Screening crystals of space group Cmcm for a target formation energy

The workflow calculates the formation energy of 9 crystals of space group Cmcm, one at a time. It stops when a result lies within 0.10 eV/atom of -1.47 eV/atom. The calculations use PBE+U in VASP 6.6.1. The search uses the known mean atomic mass of each candidate, given below.

```
candidate,mean atomic mass (u)
EuCd4Pd,118.00
AlNi2AsO6,31.53
Gd3Mn2Ge3,99.94
VCoHgO4,53.49
La3VSnO8,54.95
RbHfCoF7,45.59
Sr3CrRu2O9,44.07
Gd3WC7,67.24
CrInNi2O5,40.47
```

Earlier results cover crystals of space group Cmcm. They show that a higher mean atomic mass mostly comes with a higher formation energy. The workflow uses this to pick candidates.

Gd3Mn2Ge3 is calculated first. It gives -0.58 eV/atom. Since the value is too high, the next crystal needs a lower mean atomic mass. Gd3WC7 has a mean atomic mass of 67.24 u. Its calculated value is 0.42 eV/atom. Gd3WC7 breaks the expected tendency. Its result is further from the target than before. The mean atomic mass is therefore not the only factor. Since the value is too high, the next crystal needs a lower mean atomic mass. AlNi2AsO6 has a mean atomic mass of 31.53 u. Its calculated value is -1.77 eV/atom. A linear estimate from the last two results points to a mean atomic mass of about 36.42 u. The closest remaining candidate is CrInNi2O5, with 40.47 u. Its result is -1.51 eV/atom. The target of -1.47 eV/atom is met by this crystal. The search stops after four runs.